The question is which of 16 crystals that contain tantalum reaches a Young's modulus of 112.7 GPa, with a tolerance of 20.0 GPa. PBEsol calculations in GPAW 26.7.0 test one candidate at a time. The table lists the formation energy for each candidate, taken from earlier calculations.

```
candidate            formation energy (eV/atom)
TaBeSi (P6_3/mmc)                        −0.315
TaAlRu2 (Heusler)                        −0.700
Ta2WB6 (R-3m)                            −0.516
TaMoC2 (P4/mmm)                          −0.290
TaNbP4 (Cm)                              −0.794
LuTaO4 (Cmmm)                            −3.167
TaSiC2 (P6_3mc)                           0.119
HfTa2C3 (P-3m1)                          −0.810
ScZrTaV (Pmm2)                            0.262
TaSi3Ge4 (P-43m)                          0.433
TaNbTe8 (P422)                           −0.311
Ti2TaNbC4 (P4/mmm)                       −0.829
Ba2TaAlO6 (Fm-3m)                        −3.081
TaNbN2 (Pmm2)                            −1.350
TaNb3 (Fm-3m)                            −0.003
Ta2Al3Pt (P6_3/mmc)                      −0.612
```

Within crystals that contain tantalum, formation energy and Young's modulus mostly move in opposite directions in earlier results, with a higher formation energy giving a lower Young's modulus. This guides which candidate comes next. The first candidate is TaSi3Ge4, and its Young's modulus comes out as 62.2 GPa. Since the value is too low, TaSiC2 follows, with its lower formation energy of 0.119 eV/atom. The result is 263.2 GPa. The last two results, joined by a straight line, suggest a formation energy of about 0.354 eV/atom. Among the remaining crystals, ScZrTaV at 0.262 eV/atom is closest. It gives 106.1 GPa. This crystal is the one that was looked for, so the search ends here.